Task: find the share of In replaced by Al at which GaIn3N4 (Cm) has a volume per atom of 13.59 Å³ (tolerance 0.20 Å³). Calculations are run with PBE in the unnamed plane-wave code. The available settings are limited to 0, 33.3, 66.7 and 100 %.

The first run is made at 66.7 %. Result: 12.18 Å³. Below target. To learn the direction, 100 % is tried next: 10.92 Å³. By a straight line through the two latest results, the target lies at about 29 %. The run at 33.3 %, nearest to it, gives 13.48 Å³. This falls within the tolerance, so no further settings were tried.